We want the volume per atom of Fe2Co3Ni3 (P4mm) at 10.81 Å³, within 0.02 Å³. Calculations with PBEsol in VASP 6.6.1 tell us which biaxial strain in the (001) plane achieves this. The answer has to come from a fixed set of settings, because runs are possible only at -3, -1.5, 0, +1.5 and +3 %.

We begin at 0 %, which gives 10.58 Å³.

The last value is too low, and stretching a crystal usually gives it more volume. So we step to +3 %, where the calculation returns 10.81 Å³. We are now within the tolerance, so no further run is needed. The search takes two runs in total.